The question is at which biaxial strain in the (001) plane the density of ZrSi4GeN8 (Pm) reaches 3.84 g/cm³, within 0.01 g/cm³. Calculations with MACE-MPA-0 in MACE are used to answer it. Only the settings -3.6, -2.4, -1.2 and 0 % were available for the calculations.

At −2.4 %, the result was 3.95 g/cm³. Given that stretching a crystal usually lowers its density, a value that is too high indicates on which side the next setting should lie. Accordingly, 0 % was chosen and gave 3.84 g/cm³. This result falls within the accepted tolerance around the target of 3.84 g/cm³. No further setting was tested.